14 crystals that contain cadmium are candidates. Target band gap: 1.63 eV, within 0.06 eV. Each is calculated in turn with LDA in CP2K 2026.2. Before these runs, each structure was relaxed with r2SCAN.

Mean atomic mass is known for all candidates and listed here:

| candidate | structure | mean atomic mass (u) |
|---|---|---|
| Cd5SeS4 | Imm2 | 76.93 |
| CdSbS2Br | C2/m | 75.64 |
| Zn7CdO8 | P3m1 | 43.63 |
| Mg3Zn3Cd2O8 | Cm | 38.87 |
| Zn4Cd3O7 | Imm2 | 50.77 |
| CdCO3 | R-3c | 34.48 |
| Cd2Cu4Si2TeSe7 | Cm | 75.97 |
| La2YCd3 | P-3m1 | 117.33 |
| CdCu2GeTe4 | I-42m | 102.82 |
| MgCdS2 | R3m | 50.21 |
| CdBiS2Br | C2/m | 93.08 |
| KCdCO3F | P-6m2 | 32.93 |
| MgCdO2 | P4/nmm | 42.18 |
| Zn2CdSe3 | P3m1 | 80.01 |

The choice is guided by earlier results for crystals that contain cadmium: where the mean atomic mass is higher, the band gap is mostly smaller.

Beginning with MgCdO2, the result is 0.59 eV. That is too low, so the next candidate has a lower mean atomic mass: KCdCO3F, with 32.93 u. It gives 1.61 eV. 1.61 eV for KCdCO3F meets the target of 1.63 eV, after two runs.